Adjusting the biaxial strain in the (001) plane to set the volume per atom of ReMo2 (Fmmm)

The question here is at which biaxial strain in the (001) plane the volume per atom of ReMo2 (Fmmm) reaches 15.23 Å³, within 0.03 Å³. We answer it with PET-OMat-S calculations in UPET. We can run the calculation at -2, -1, 0, +1 and +2 %, and at no other setting.

We start at 0 % and obtain 15.54 Å³. The result so far is too high, and stretching a crystal usually gives it more volume. On that basis the search continues with -1 %, which returns 15.39 Å³.

From the last two runs, a linear estimate gives about -2.1 %. At -2 %, the nearest available setting, the result is 15.23 Å³. With 15.23 Å³ at -2 %, the target is met after three runs.